The question here is which of 13 crystals of space group P3m1 that contain phosphorus has an elastic constant C12 of 52.3 GPa, within 2.0 GPa. The elastic constant C12 is calculated for one candidate at a time with PET-OMAD-S in UPET. Earlier calculations already provide the mean nearest-neighbour distance for every candidate, and these values are collected in the following table.

| candidate | mean nearest-neighbour distance (Å) |
|---|---|
| AlInP2 | 2.4125 |
| Al2SbP | 2.4513 |
| AlIn3P4 | 2.4747 |
| Ga6PN5 | 1.9757 |
| InBPN | 1.8146 |
| Ga3SbP2 | 2.3947 |
| Al6PN5 | 1.9292 |
| Al3AsPN | 2.1576 |
| In8Sb4AsP3 | 2.6325 |
| Al3SbP2 | 2.4113 |
| Al4Ga2P5N | 2.2453 |
| In6PN5 | 2.1886 |
| Ga2InP3 | 2.3831 |

Since, among crystals of space group P3m1 that contain phosphorus, the elastic constant C12 has mostly been lower where the mean nearest-neighbour distance is larger, the workflow takes this into account when choosing the next candidate.

1. For InBPN, the first crystal calculated, the elastic constant C12 is 72.8 GPa.
2. This is too high, so the next candidate should have a larger mean nearest-neighbour distance. The choice is Ga6PN5, whose mean nearest-neighbour distance is 1.9757 Å, and it gives 111.0 GPa.
3. For Ga6PN5 the value moved away from the target, which the rule of thumb did not predict. The mean nearest-neighbour distance therefore does not decide the outcome alone, and the search continues. Since the result lies above the target, a crystal with a larger mean nearest-neighbour distance is taken next: In8Sb4AsP3, at 2.6325 Å, which gives 38.6 GPa.
4. Following a straight line through the previous two results, the target should lie at a mean nearest-neighbour distance near 2.5082 Å. Of the crystals not yet calculated, AlIn3P4 (2.4747 Å) is closest, giving 51.3 GPa.

Since the result lies within the tolerance around the target of 52.3 GPa, this crystal is the one sought, and the search is complete.